# Tuning the ionisation energy of Na2S (Pnma) by thickness of a film with (001) faces

The task in this entry is to find the thickness of a film with (001) faces at which the ionisation energy of Na2S (Pnma) comes to 4.550 eV, with a tolerance of 0.050 eV. I use HSE06@PBE in GPAW 26.7.0. Before these calculations I relaxed the crystal structures with a different method, PBEsol. Calculations can be done at 4.2, 8.3, 12.5 and 16.6 Å and at no other settings.

Beginning with 16.6 Å, I get 4.683 eV. I began at an extreme setting, and the value came out too high. That leaves the settings on a single side, and of these I take 8.3 Å next. The result is 4.529 eV. With this value inside the tolerance, the search is complete after two runs.